We look for the share of Cr replaced by Al that brings the net spin moment per atom of ZnCr2S4 (spinel) to 0.637 μB, allowing a deviation of 0.030 μB. The runs are PBE calculations carried out in SIESTA 5.4.2. Here the available settings are 0, 25, 50 and 75 %, and results exist for no others.

The first run, at 50 %, gives 0.429 μB.

Since the result is too low and a single point gives no direction, a second run at 0 % is needed. It yields 0.857 μB.

A straight line through the last two runs reaches the target at about 26 %. The nearest available setting is 25 %, which gives 0.643 μB.

This meets the target of 0.637 μB within the tolerance, which ends the search.